Target: mean nearest-neighbour distance of TiWO4 (Cmmm) equal to 1.9754 Å, tolerance 0.0020 Å. Variable: biaxial strain in the (001) plane. Method: PBE. Program: VASP. Runs are available only at the following settings: -1.5, -0.75, 0, +0.75 and +1.5 %.

First run: setting 0 %, result 1.9921 Å. Because stretching a crystal usually moves its atoms apart, and the value obtained so far is too high, the search moves to -1.5 %. This run gives 1.9745 Å. This is within the tolerance, and the search ends. Between the calculated points, 1.9754 Å would be reached near -1.423 %, as obtained by interpolation.